# Finding the share of Se replaced by S at which NbPtTe2Se2 (single layer) has the required mean nearest-neighbour distance

For NbPtTe2Se2 (single layer), the share of Se replaced by S that gives a mean nearest-neighbour distance of 2.5055 Å, within 0.0040 Å, is sought here with PBEsol in VASP. Calculations can be carried out only at the following settings: 0, 25, 50, 75 and 100 %.

The first run, at 100 %, gives 2.4959 Å. Because the opening run used the extreme setting and fell short of the target, the remaining options all lie on one side of it. Next in line is 75 %, with a result of 2.5173 Å. The search ends without a match. Settings 75 % and 100 % are neighbours, and their results bracket the target of 2.5055 Å, yet both fall outside the tolerance. Of the two, 100 % comes closest at 2.4959 Å. Linear interpolation places the target at about 89 %.